The target is a minimum direct gap of 1.908 eV for Ga2O3 (C2/m), with a tolerance of 0.008 eV. We vary the strain along [100] under uniaxial stress and compute each setting with PBE in VASP. The setup permits runs at -2, -1, 0, +1 and +2 %. No intermediate or further settings enter the calculation.

Starting at 0 %, we find 1.988 eV.
We are above the target and do not yet know the direction, so we probe -2 %. The result is 2.062 eV.
A straight line through the last two runs reaches the target at about +2.2 %. The nearest available setting is +2 %, and it gives 1.904 eV.
With this result inside the tolerance around the target of 1.908 eV, the search concludes after three runs.